# Matching a given electron affinity among films that contain aluminium

The electron affinity of 9 films that contain aluminium is calculated one candidate at a time, with HSE06@PBE in GPAW, until one comes within 0.080 eV of 4.455 eV. The crystal structures were relaxed beforehand with PBE, a different method from the one used for these values. The candidates and their band gaps, taken from earlier calculations, are as follows.

```
candidate         crystal structure                    film  band gap (eV)
Al2Ga3As3P2(100)               Imm2                   4.0 Å            2.6
LiAlO2(11-20)                  R-3m                   8.5 Å            5.2
Al2O3(110)                     C2/m                   5.7 Å            5.7
Al2Ga3AsP4(100)                Imm2                   3.9 Å            2.7
AlGa2AsPN(010)                    –  7 Å, As at the surface            2.5
Al4As3F3(010)                    Cm                   4.0 Å            3.1
Al5InN6(10-10)                 P31m                  14.4 Å            3.7
Al2CO(11-20)                  P-6m2                  10.4 Å            3.3
AlGa2As3(010)                  Imm2                   6.1 Å            1.0
```

Among films that contain aluminium, earlier calculations indicate that those with a larger band gap generally have a smaller electron affinity, and the selection was made on this basis. The search begins with Al4As3F3(010), which gives 3.252 eV. The value falls short of the target. The next candidate therefore has a smaller band gap: AlGa2As3(010), at 1.0 eV, which gives 4.655 eV. This result is too high, so a crystal with a larger band gap is taken next: AlGa2AsPN(010), with 2.5 eV. It gives 3.422 eV. Within the set of candidates, the search produced no match. According to the results and the rule governing the search, a band gap between 1.0 eV and 2.5 eV would be required. No untried candidate has a value in this interval. The result closest to it was 4.655 eV, for AlGa2As3(010).